Using PBE+D3 in CP2K 2026.2, we look for the thickness of a film with (100) faces at which the electron affinity of HgTe (zinc blende) equals 4.11 eV to within 0.04 eV. The crystal structures had been relaxed with PBEsol before these calculations. Only the settings 4.6, 6.9, 9.2 and 11.5 Å can be computed, and the search is restricted to these values.

At 4.6 Å, the first calculation gives 3.28 eV. Since the first run, at the very edge of the range, fell short of the target, the search could only move one way. The run at 9.2 Å followed and returned 3.94 eV.

The last step went the right way but not far enough, so we go on to 11.5 Å. It gives 4.09 eV. This is within the tolerance, so the search ends here.

The runs discussed above are listed in the table that follows, in the order they were performed.

```
thickness (Å)  electron affinity (eV)
4.6                              3.28
9.2                              3.94
11.5                             4.09
```